The task is to find a crystal with a density of 7.745 g/cm³, within 0.100 g/cm³, among 11 crystals that contain indium. Calculations run one by one with PBE in VASP 6.6.1. The table lists the mean atomic mass of all candidates, known beforehand.

| candidate | mean atomic mass (u) |
|---|---|
| AlGa6InP8 (Pm) | 50 |
| Al2Ga3In5Sb10 (Pm) | 103 |
| AlGaIn4As6 (C222) | 84 |
| In2CS (P3m1) | 68 |
| Ga2In2AsP3 (Cmm2) | 67 |
| InNi (WC type) | 87 |
| In2CuSnO6 (P-6m2) | 51 |
| AlInAsP (Cm) | 62 |
| AlIn3 (Cu3Au type) | 93 |
| In3Au5S4 (C2/m) | 121 |
| Y2In3BAs6 (Cm) | 82 |

Known trend for crystals that contain indium: mean atomic mass and density mostly rise together. The choice of candidates follows this.

The first candidate is In2CS. Its density comes out as 5.270 g/cm³. The result is below the target. Al2Ga3In5Sb10 has a higher mean atomic mass (103 u) and is tried next. It gives 5.126 g/cm³. The rule of thumb fails for Al2Ga3In5Sb10. Other factors besides the mean atomic mass matter. The search continues. Since the value is below the target, I choose In3Au5S4, whose mean atomic mass is higher at 121 u. Its result is 7.759 g/cm³. This is the crystal the search was for. The search ends.